For SiGe3 (P-6m2), we look for the strain along [0001] under uniaxial stress that gives a mean nearest-neighbour distance of 2.431 Å within 0.002 Å, using PET-OMAD-S calculations in UPET. We restrict the calculations to the settings -3, -1.5, 0, +1.5 and +3 %, since the setup admits no others.

We start at 0 % and obtain 2.410 Å.

So far the value is too low. We know that stretching a crystal usually moves its atoms apart. The next run therefore uses +1.5 % and returns 2.421 Å.

Drawing a straight line through the last two results, we expect the target at about +2.9 %. The run at +3 %, the nearest setting, yields 2.430 Å.

This lies within the tolerance, and the search ends after three runs.